## Finding the pressure that gives SiGeO4 (P-3m1) the wanted mean nearest-neighbour distance

For SiGeO4 (P-3m1), I look for the pressure that brings the mean nearest-neighbour distance to 1.6315 Å, with a tolerance of 0.0010 Å. Each run is a rigid-ion Morse calculation in LAMMPS. For this question, I am limited to 0, 2, 4 and 6 GPa.

A run at 0 GPa comes first, and it yields 1.6502 Å. My result is too high at this point. Since pressure usually brings the atoms closer together, the next setting should be 2 GPa. It gives 1.6421 Å. From the last two runs, a straight line suggests about 4.6 GPa. I take 4 GPa, the nearest available setting, which gives 1.6344 Å. I am moving the right way but have not arrived yet. The next run, at 6 GPa, gives 1.6273 Å. Between the neighbouring settings 4 GPa and 6 GPa the result passes 1.6315 Å, but neither of them comes within the tolerance. Of the two, 4 GPa is closer, giving 1.6344 Å. If I draw a straight line between them, it meets the target at roughly 4.8 GPa.